**Locating a crystal with a chosen mean nearest-neighbour distance among crystals that contain bismuth**

Aim of this experiment: find, among 11 crystals that contain bismuth, one with a mean nearest-neighbour distance of 3.0603 Å (tolerance 0.0400 Å). Method: LDA in CP2K, one candidate after the other.

Each candidate is listed below with its mean atomic mass, which is known in advance.

```
candidate    structure  mean atomic mass (u)
Al2In2BiP3          Pm                    73
BiSbTe2           P3m1                   146
CoBiO3             R3c                    63
YBiI6               R3                   132
Bi4SeS            P3m1                   158
AlGa3Bi3N         Pmm2                   110
Bi2Te3            C2/c                   160
ScAlBi2O6        P-6m2                    59
AlIn3Bi2Sb2         Cm                   129
Al2In2BiP3        Amm2                    73
NiCu4AgBi2          Pm                   105
```

Earlier results for crystals that contain bismuth show that those with a higher mean atomic mass mostly have a larger mean nearest-neighbour distance. This guides the choice of the next candidate. The first calculation, for YBiI6, gives 2.9879 Å. We are below the target and go to a higher mean atomic mass: the calculation for BiSbTe2, with a mean atomic mass of 146 u, yields 3.0427 Å. The search is complete: this is the crystal we were after, found after two runs.